At which strain along [001] under uniaxial stress does the band gap of TiO2 (P4_2/mnm) come to 1.86 eV, within 0.01 eV? We find out with PBE in VASP 6.6.1. Only a fixed set of settings is available: -1.2, 0, +1.2 and +2.4 %.

The search starts at 0 %, with a result of 1.82 eV. Too low. To find the direction we need a second point. At +1.2 % the result is 1.79 eV. We draw a straight line through the last two results. It hits the target near -1.6 %. We run at -1.2 %, the closest setting, and get 1.86 eV. This lies within the tolerance of the target, so the search ends.